Objective: find the biaxial strain in the (001) plane at which the volume per atom of BaPCl (Cc) reaches 28.83 Å³, within 0.05 Å³. Method: PBEsol calculations in VASP. The set of permitted settings is -3, -2, -1 and 0 %. Runs outside this set are not possible.

Starting at 0 %, the calculation gives 29.48 Å³.
Status: too high. Because stretching a crystal usually gives it more volume, the search moves to -1 %, which yields 29.17 Å³.
The last two runs, joined by a straight line, give an estimate of about -2.1 %. The next run is at -2 %, the nearest setting available, and gives 28.85 Å³.
This satisfies the tolerance, so no further runs are needed. Total: three runs.

The runs are summarized below in the sequence in which they were carried out.

```
strain (%),volume per atom (Å³)
0,29.48
-1,29.17
-2,28.85
```